# Sc3InN4 (R-3m): uniaxial stress controlled by strain along [1-100] under uniaxial stress

At which strain along [1-100] under uniaxial stress does Sc3InN4 (R-3m) attain a uniaxial stress of −4.91 GPa, to within 0.50 GPa? This was determined from PBE calculations performed with Quantum ESPRESSO. Calculations are available only at the following settings: -1.5, -0.75, +0.75 and +1.5 %.

The first setting, +0.75 %, gives a value of 2.46 GPa. Because more stretching needs more tensile stress, a value that is too high indicates on which side the target lies. The next run was therefore made at −0.75 % and yielded −2.59 GPa. From a linear estimate based on the last two runs, the target should be reached near −1.44 %. The run at −1.5 %, the nearest available setting, gives −5.26 GPa. The result is within the tolerance, so no further runs were required.